Crystals that contain lead: search for a set minimum direct gap

Which of 14 crystals that contain lead had a minimum direct gap of 4.3 eV, to within 0.2 eV, was determined by calculating one candidate at a time with HSE03 in the unnamed plane-wave code. The crystal structures had been relaxed beforehand with PBEsol. Each candidate was listed with its mean atomic mass, which was known beforehand.

| candidate | structure | mean atomic mass (u) |
|---|---|---|
| Zr2SnPbO6 | P4/mmm | 60.44 |
| SrZrTiPbO6 | Pmm2 | 52.99 |
| Pb2SeS | R-3m | 131.36 |
| SrZr2PbO6 | I-42m | 57.33 |
| Pb2Bi2Te5 | Cm | 163.37 |
| In2Pb3O5F2 | I4/mmm | 80.77 |
| TiSnPb2O6 | Fm-3m | 67.70 |
| BaSrZrPbO6 | Pmmm | 61.94 |
| ZrTiGePbO6 | Pmm2 | 51.49 |
| TiSnPb2O6 | P2_1/c | 67.70 |
| Pb4TeSe2S | P3m1 | 143.30 |
| ZrTiPb2O6 | Pmm2 | 64.95 |
| TiSnPb2O6 | P4/mmm | 67.70 |
| Ca2PbF6 | P-3m1 | 44.59 |

The choice of candidates followed earlier results for crystals that contain lead, in which a higher mean atomic mass mostly came with a smaller minimum direct gap.

The search started with TiSnPb2O6 (Fm-3m), for which the result was 4.0 eV. The value lay below the target. Zr2SnPbO6, with a lower mean atomic mass of 60.44 u, was calculated next and gave 2.8 eV. Against the rule of thumb, the result for Zr2SnPbO6 lay further from the target than before. The mean atomic mass thus did not account for everything, and the search proceeded. Since the value was below the target, the search moved to a lower mean atomic mass with Ca2PbF6, at 44.59 u, which gave 6.1 eV. A linear estimate from the last two results placed the target near a mean atomic mass of 53.24 u. The closest remaining candidate was SrZrTiPbO6, at 52.99 u, which gave 4.2 eV. This was the crystal that had been looked for, and the search ended.